Among 15 point defects in crystals that contain nitrogen, the aim is a change in volume per atom of 1.327 % (tolerance 0.300 %). Candidates are calculated one by one using PET-MAD-S 1.6 in UPET 0.3.1. Below, each candidate is given with its distance to the site's neighbours from prior calculations.

```
candidate   crystal structure                      defect  mean distance to neighbours (Å)
NaNO3                    R-3c  Mg-doped, cell of 40 atoms                           2.1147
P3N5                     Imm2  Si-doped, cell of 32 atoms                           1.7882
Nb5C2N3                 P-6m2  Si-doped, cell of 40 atoms                           2.3995
Ti2MoCN2                P-6m2   S-doped, cell of 24 atoms                           2.3146
Sc2AlIn3N6               P3m1                    11.1% Hg                           2.4281
Sc3InN4                  Pmmm  Al-doped, cell of 32 atoms                           2.1485
HfTi2CN2                 Immm                      10% Bi                           2.3560
NbMoN2                   P3m1  Zr-doped, cell of 32 atoms                           2.3108
NbN                   WC type   W-doped, cell of 36 atoms                           2.1964
Ta2NbVN4                 P3m1                       25% W                           2.1660
ZrHf3N4                  Imm2                    6.67% Bi                           2.4391
GaIn6BN8                P-42m                    16.7% Sn                           2.0699
Zr4Al2CN                P-3m1  Ta-doped, cell of 32 atoms                           2.2107
ScN                 rock salt                     6.25% O                           2.2838
HfTaN2                   Amm2                    16.7% Zr                           2.2554
```

For point defects in crystals that contain nitrogen, a larger change in volume per atom has mostly been found together with a larger distance to the site's neighbours, and the selection relies on this.

Starting with Ta2NbVN4 with 25% W, we obtain a change in volume per atom of -0.335 %. This is too low, so a crystal with a larger distance to the site's neighbours follows: Zr-doped NbMoN2, with 2.3108 Å. It gives 1.062 %. This crystal meets the target of 1.327 % within the tolerance, so the search stops here.